# Finding a crystal with a wanted Young's modulus among crystals of space group C2/m that contain oxygen

There are 11 crystals of space group C2/m that contain oxygen to choose from, and the one wanted has a Young's modulus of 123.13 GPa, to within 5.00 GPa. Its Young's modulus is found by calculations with SevenNet-l3i5+D3(BJ) in SevenNet 0.13.0, done for one candidate after another.

For each candidate, the formation energy has been calculated before, and the values are given in the table below.

| candidate | formation energy (eV/atom) |
|---|---|
| AlInCu2O4 | −1.5690 |
| MgZnH4O4 | −1.4761 |
| Na2HfZnO4 | −2.3747 |
| ScAlCu2O4 | −2.1940 |
| Y6TaNbO14 | −3.4038 |
| CaMgH4O4 | −1.8446 |
| NaLiAl2O4 | −2.7254 |
| ScGaCu2O4 | −1.8474 |
| In4GeO8 | −1.5570 |
| LaMg2TaO6 | −2.8922 |
| LaTaSn2O6 | −2.3496 |

Among crystals of space group C2/m that contain oxygen, the Young's modulus has mostly been found to decrease as the formation energy becomes higher in earlier results, so this helped decide which candidate to try next.

The first calculation is for Na2HfZnO4 and gives 143.16 GPa.

The result lies above the target, so ScAlCu2O4 is tried next, as its formation energy is higher (−2.1940 eV/atom). It gives 144.45 GPa.

With ScAlCu2O4, the value moved away from the target instead of closer, which shows that the formation energy does not decide everything. The search therefore continues. Since the result is above the target, a crystal with a higher formation energy is chosen next. This is ScGaCu2O4, whose formation energy is −1.8474 eV/atom, and it gives 125.08 GPa.

This result is close enough to the target of 123.13 GPa, so the search ends with this crystal after three runs.